# Searching crystals that contain calcium for a wanted band gap

Which of 12 crystals that contain calcium has a band gap of 0.9 eV, within 0.1 eV? We calculate the band gap for one candidate at a time with revTPSS in VASP. The mean nearest-neighbour distance of every candidate is already known from earlier calculations. The table below collects these values.

```
candidate   structure  mean nearest-neighbour distance (Å)
CaGe2            R-3m                                 2.70
Ca2PBr          P-6m2                                 2.88
BaCaTi2O6        Amm2                                 2.06
Ca2Bi          I4/mmm                                 3.26
CaCdAsBr         Pmm2                                 2.70
SrCaMg4Sb4       C2/m                                 2.95
CaGe2          I4/mmm                                 2.84
CaGe2            Cmmm                                 2.71
CaO         rock salt                                 2.41
Ca2Ag2SbAs       Pmm2                                 2.78
CaZn2P2         P-3m1                                 2.52
CaSb2O6         P-31m                                 2.05
```

Earlier results for crystals that contain calcium show that those with a larger mean nearest-neighbour distance mostly have a smaller band gap, which helps guide the choice here.

The first candidate is Ca2PBr, with a band gap of 1.5 eV.

That is too high, so we turn to a crystal with a larger mean nearest-neighbour distance: SrCaMg4Sb4, whose mean nearest-neighbour distance is 2.95 Å. It gives 0.9 eV.

That makes it the crystal the search was after, and it ends after two runs.